Calculations with PET-MAD-S 1.6, performed in UPET 0.3.1, are used to determine the biaxial strain in the (001) plane at which the strain normal to the plane of LiLa2TaO6 (P2_1/c) equals 1.37 % to within 0.20 %. Calculations are available only at the following settings: -2, -1, +1 and +2 %.

The first run, at +2 %, gives −1.78 %. The result up to this point is too low. Given that a crystal that is stretched in a plane usually gets thinner across it, the setting +1 % is examined next. It gives −0.93 %. Drawing a straight line through the two most recent points, one expects the target at roughly −1.7 %. The run at −2 %, the nearest available setting, gives 1.89 %. The last two results, joined by a straight line, point to about −1.4 %. Calculation at the nearest available setting, −1 %, returns 0.92 %. The adjacent settings −2 % and −1 % enclose the target of 1.37 % between their results, and no further setting lies between them. Neither result is within the tolerance. The closest result is that of −1 %, 0.92 %, and a straight line between the two reaches the target near −1.5 %.